At which biaxial strain in the (10-10) plane does the volume per atom of MgZn4O5 (R3m) come to 11.71 Å³, within 0.02 Å³? This is determined with rigid-ion Morse in LAMMPS. No settings other than -2, -1, 0, +1 and +2 % were considered in the runs.

The first calculation, at 0 %, results in 11.74 Å³. The result is too high, and stretching a crystal usually gives it more volume. The next setting is therefore -1 %, for which 11.65 Å³ is obtained. No available setting gives a value within the tolerance. The target of 11.71 Å³ lies between the results for -1 % and 0 %, which are neighbours. Of these, 0 % is closer, at 11.74 Å³, and a linear estimate places the target at about -0.3 %.